## The transverse speed of sound of crystals of space group Cm: a targeted search

Calculations with PET-MAD-S 1.6 in UPET are used to identify which of 12 crystals of space group Cm has a transverse speed of sound of 2.961 km/s, within 0.090 km/s. The candidates are treated one at a time.

Earlier calculations provide the mean nearest-neighbour distance for each candidate, as given in the following table.

```
candidate     mean nearest-neighbour distance (Å)
Rb2Na2Se3S3                                2.6076
AlGa2SbP2                                  2.4107
AlIn2AsN2                                  2.1269
Li4GeCS6                                   2.0858
Si7GeSn4                                   2.4482
Sr2Pb2Bi3Cl3                               3.0363
Sn4Se3S5                                   2.6157
Si5Ge4SnC2                                 2.1283
AlGaIn4P6                                  2.4682
Zr4HfV2N7                                  2.1575
AlGa2Au3Te6                                2.6421
GeSnTeSe                                   2.7804
```

Earlier results for crystals of space group Cm show that those with a larger mean nearest-neighbour distance mostly have a lower transverse speed of sound. This guides the choice of candidates.

For Sn4Se3S5, the first candidate, the calculated transverse speed of sound is 2.311 km/s. The result lies below the target. Moving to a smaller mean nearest-neighbour distance, the next candidate is AlGa2SbP2, at 2.4107 Å, and it gives 3.080 km/s. A straight line through the last two results puts the target at a mean nearest-neighbour distance of about 2.4424 Å. Of those left, Si7GeSn4 comes nearest (2.4482 Å), and it gives 2.955 km/s. This crystal is therefore the one sought, and the search ends.